In this exercise I search 15 crystals of space group P-6m2 for a maximum atomic spin moment of 2.12 μB, within 0.10 μB, calculating one candidate at a time with revTPSS in VASP 6.6.1. For the structures themselves I relied on a prior relaxation with PBEsol. Before starting, I list the density of states near the Fermi level of the candidates, which earlier calculations have already provided.

| candidate | DOS within 0.2 eV of the Fermi level (states/eV per atom) |
|---|---|
| Mn3Fe3Sn2 | 0.8 |
| Ti3Fe3Sn2 | 1.0 |
| MnGa2PbO6 | 0.1 |
| Mn4HgPb | 0.8 |
| Fe3Ni3Sn2 | 0.8 |
| NiAgRh6 | 1.5 |
| TiNbCo6 | 0.9 |
| Cr3Fe3Sn2 | 0.7 |
| MnGa2GeO6 | 0.1 |
| Co6NiAg | 0.7 |
| Co3Ir | 1.1 |
| Co3Pt2Re3 | 1.0 |
| Fe6NiAg | 1.3 |
| Cr4AlSnC2 | 0.9 |
| NiAgIr6 | 1.5 |

To pick candidates, I rely on what earlier results show for crystals of space group P-6m2: those with a higher density of states near the Fermi level mostly have a smaller maximum atomic spin moment. My first calculation is for NiAgRh6, which gives 0.98 μB. This is too low, so I take a crystal with a lower density of states near the Fermi level next: Co3Ir, whose density of states near the Fermi level is 1.1 states/eV per atom. It gives 1.72 μB. Too low. The next candidate should have a lower density of states near the Fermi level, so I pick Ti3Fe3Sn2 (1.0 states/eV per atom), which gives 2.06 μB. This is the crystal I was looking for, so the search ends after three runs.